# Finding the biaxial strain in the (010) plane that gives WMoN2 (Pmm2) a chosen Fermi velocity

This section follows a search for the biaxial strain in the (010) plane at which the Fermi velocity of WMoN2 (Pmm2) equals 5.399 ×10⁵ m/s within 0.010 ×10⁵ m/s, using PBE+SOC in VASP. These calculations start from structures relaxed with LDA, not with the method used for the properties themselves. The calculations can only be run at the following settings: -1, -0.5, 0, +0.5 and +1 %.

We start at 0 % and obtain 5.470 ×10⁵ m/s. We are above the target, and with only one run the way forward is not clear. At +1 % the value is 5.368 ×10⁵ m/s.

A linear estimate based on the last two runs places the target at roughly +0.70 %. At +0.5 %, the closest setting we can use, the result is 5.418 ×10⁵ m/s. Since +0.5 % and +1 % are adjacent settings and the target of 5.399 ×10⁵ m/s lies between their results, the search cannot be refined any further. Neither result is within the tolerance. We report +0.5 % as the closer one, with 5.418 ×10⁵ m/s. Drawing a straight line between the two results, the target would be reached at about +0.69 %.